This section searches for the biaxial strain in the (0001) plane at which Na2SO (P31m) has an in-plane stress of -1.44 GPa, within 0.10 GPa. The runs use PBE in VASP. Results are available for -2, -1, +1 and +2 %, and nowhere in between.

A first calculation at +1 % yields 0.64 GPa.

So far the result is too high, and more stretching needs more tensile stress. This points to -2 % as the next setting. It gives -1.42 GPa. This is within the tolerance, so the search ends here.